Target lattice thermal conductivity at 300 K: candidates from crystals of space group P3m1

Which of these 8 crystals of space group P3m1 comes to a lattice thermal conductivity at 300 K of 11.05 W/(m K) within 0.50 W/(m K)? Candidates are taken one at a time, with PBEsol calculations in the unnamed plane-wave code.

For each candidate, the transverse speed of sound from previous calculations is listed below.

| candidate | transverse speed of sound (km/s) |
|---|---|
| Ga3SbAsP | 2.76 |
| In6SbP5 | 2.35 |
| In3SbAsP | 2.13 |
| Al3SbAsP | 3.20 |
| Al6Sb2AsP3 | 3.33 |
| AlGa2SbAs2 | 2.65 |
| Zn3CdTe2Se2 | 1.90 |
| Ga6Sb2AsP3 | 2.86 |

For crystals of space group P3m1, earlier data show a higher lattice thermal conductivity at 300 K mostly accompanying a higher transverse speed of sound. That trend informs which candidate comes next.

A first run on AlGa2SbAs2 returns a lattice thermal conductivity at 300 K of 20.66 W/(m K). Too high. Moving to a lower transverse speed of sound, we try Zn3CdTe2Se2 (1.90 km/s), which gives 4.15 W/(m K). On a straight line through the last two results, the target would lie at a transverse speed of sound of roughly 2.21 km/s. Among the remaining candidates In3SbAsP comes closest, with 2.13 km/s. It gives 9.71 W/(m K). A straight line through the last two results puts the target at a transverse speed of sound of about 2.19 km/s. Of those left, In6SbP5 (2.35 km/s) is nearest, and it gives 10.99 W/(m K). That is the one. Four runs in all.